**Matching a wanted effective hole mass among crystals that contain tin**

Which of 9 crystals that contain tin has an effective hole mass of 1.175 mₑ, to within 0.050 mₑ? We calculate the effective hole mass with PBEsol in the unnamed plane-wave code, one candidate at a time. Below is the band gap of each candidate, taken from earlier calculations.

```
candidate     structure  band gap (eV)
Hf2SiSnO8          Immm            2.0
PtSnS4             Imma            0.6
SnSiO3             P2/c            2.3
Si3GeSn4O16        Immm            1.8
NaGaSnS4            I-4            2.4
SnPI                 Cm            0.4
ZnSnAsP      I2_12_12_1            0.3
HfSnS4              I-4            1.4
BeAg2SnSe4          I-4            0.4
```

Earlier results for crystals that contain tin show that those with a larger band gap mostly have a larger effective hole mass. We use this to guide the choice.

1. The first candidate is ZnSnAsP, and its effective hole mass comes out as 0.065 mₑ.
2. The result is below the target. We therefore try SnSiO3, with a larger band gap of 2.3 eV, and obtain 1.171 mₑ.

This is the crystal we were looking for, and the search ends here after two runs.